# AlN (zinc blende): matching a target birefringence by varying the biaxial strain in the (111) plane

The question was at which biaxial strain in the (111) plane the birefringence of AlN (zinc blende) reached 0.021, within 0.002. We answered it with PBE calculations in VASP 6.6.1. We could run the calculations at -2, -1, 0, +1 and +2 % and at no other settings.

A first run at 0 % came out at 0.000.

The value lay below the target. One run could not tell us which way to move. At +1 %, we got -0.011.

From the last two runs, a straight line gave about -1.9 %. We took -2 %, the closest available. It gave 0.021.

That fell within the tolerance. No further run was needed.